# Finding the biaxial strain in the (001) plane that gives GaInSeS (Pmn2_1) a chosen minimum direct gap

At which biaxial strain in the (001) plane does the minimum direct gap of GaInSeS (Pmn2_1) come to 1.47 eV, within 0.01 eV? This is answered with LDA in Quantum ESPRESSO. All structures had first been relaxed with r2SCAN. Runs are available only at -2, -1, 0, +1 and +2 %.

A first run is made at 0 %. The result is 1.38 eV. The result is too low, but one run cannot show which way to move. A second run at -2 % gives 1.51 eV. A straight line through the last two runs reaches the target at about -1.4 %. The nearest setting available is -1 %. It gives 1.45 eV. No setting meets the target of 1.47 eV. It lies between the results for -2 % and -1 %, which are neighbours. Both miss the tolerance. The nearest result is 1.45 eV, from -1 %. Linear interpolation puts the target at about -1.3 %.

Every run described so far appears in the table below, in the order in which it was done.

| strain (%) | minimum direct gap (eV) |
|---|---|
| 0 | 1.38 |
| -2 | 1.51 |
| -1 | 1.45 |